I wanted to find the pressure at which AlBAs2 (P-4m2) has a band gap of 0.50 eV, give or take 0.01 eV, and used PBEsol in VASP to get there. Keep in mind that I can only compute at 0, 2, 4 and 6 GPa.

I started at 6 GPa and got 0.38 eV.

A run at one limit of the range gave a value that is too low. The search can only move inward from there. Next comes 2 GPa, with a result of 0.50 eV. This is close enough to 0.50 eV, so no further runs were needed.